This search looked for a crystal among 11 crystals of space group P6/mmm whose density was 8.60 g/cm³ to within 0.40 g/cm³. Each candidate was calculated separately with RPBE in the unnamed code.

For each candidate, the mean atomic mass was known beforehand:

| candidate | mean atomic mass (u) |
|---|---|
| Rh | 102.9 |
| Sc | 45.0 |
| Te | 127.6 |
| Cu | 63.5 |
| Ru | 101.1 |
| Ta | 180.9 |
| Sr | 87.6 |
| ScTl2Co3 | 105.1 |
| K | 39.1 |
| Lu | 175.0 |
| In | 114.8 |

Candidates were picked using a trend seen in earlier results for crystals of space group P6/mmm, where those with a higher mean atomic mass mostly showed a higher density.

1. Rh was calculated first and gave 11.58 g/cm³.
2. Since the last result exceeded the target, Cu was tried next, as its mean atomic mass of 63.5 u was lower. It gave 8.36 g/cm³.

Its result lay close enough to the target of 8.60 g/cm³, so this was the crystal that was looked for.